# Selecting a crystal by work function from films that contain carbon

Which of 12 films that contain carbon has a work function of 4.04 eV, within 0.03 eV? We calculate the work function for one candidate at a time with PBEsol in Quantum ESPRESSO 7.5.

Earlier calculations give the mean nearest-neighbour distance of each candidate, as listed below.

\begin{tabular}{lrrr}
\hline
candidate & crystal structure & film & mean nearest-neighbour distance (Å) \\
\hline
Ti2CN(10-10) & R-3m & 4.3 Å & 1.962 \\
TiNbAlC(10-10) & P-3m1 & 10.6 Å & 2.269 \\
NbSi2C3(11-20) & P3m1 & 4.7 Å & 1.860 \\
Ti3CN2(10-10) & P-3m1 & 10.4 Å & 2.005 \\
HfTaNbC3(010) & Imm2 & 4.5 Å & 2.159 \\
ZrHf2CN(11-20) & R3m & 9.7 Å & 2.149 \\
NbC(10-10) & NiAs type & 10.7 Å & 2.180 \\
Zr2CN(10-10) & R-3m & 4.7 Å & 2.111 \\
Nb2CN(11-20) & P-6m2 & 7.4 Å & 2.128 \\
Zr2HfCN2(010) & Imm2 & 6.9 Å & 2.224 \\
TaC(11-20) & WC type & 4.5 Å & 2.096 \\
Nb2C(11-20) & CdI2 type & 6.2 Å & 2.098 \\
\hline
\end{tabular}

For films that contain carbon, earlier results indicate that the mean nearest-neighbour distance and the work function mostly move in opposite directions. The search therefore picks candidates by their mean nearest-neighbour distance. First, we calculate Nb2C(11-20) and obtain 3.45 eV. Too low, so we turn to Ti3CN2(10-10), whose mean nearest-neighbour distance of 2.005 Å is smaller. It gives 3.86 eV. From a straight line through the two latest points, the target lies at a mean nearest-neighbour distance of about 1.964 Å. Among the rest, Ti2CN(10-10) with 1.962 Å is closest. It returns 4.03 eV. With this result, the crystal matches the target, and the search finishes.